The target was a mean nearest-neighbour distance of 2.5053 Å, within 0.0010 Å, for SrF2 (fluorite), to be reached by choosing the biaxial strain in the (001) plane. The calculations were done with PBEsol in CP2K. No runs were possible at settings other than -2.25, -1.5, -0.75 and 0 %.

The search began at −2.25 %, which gave 2.4907 Å. The last value was too low. The next setting, −1.5 %, was taken from the side indicated by the fact that stretching a crystal usually moves its atoms apart, and the run gave 2.4981 Å. The straight line through the two latest points met the target at about −0.77 %. At −0.75 %, the nearest available setting, the result was 2.5056 Å. The result matched the target of 2.5053 Å within the tolerance, and no further runs were made.